The aim is to find the biaxial strain in the (001) plane at which Li2CN2 (I4/mmm) has a strain normal to the plane of 1.262 % within 0.200 %, using LDA calculations in VASP. Runs are available only at -3, -1.5, +1.5 and +3 %.

The first run, at −3 %, gives 1.814 %.
The result so far is too high. Since a crystal that is stretched in a plane usually gets thinner across it, the next run uses +1.5 %, which gives −0.946 %.
The last two results, joined by a straight line, point to about −2.1 %. We run the nearest available setting, −1.5 %, and obtain 0.923 %.
The available settings do not reach 1.262 % within the tolerance. It lies between the results for −3 % and −1.5 %, which are neighbours. −1.5 % is nearest, with 0.923 %. By linear interpolation, the target corresponds to about −2.1 %.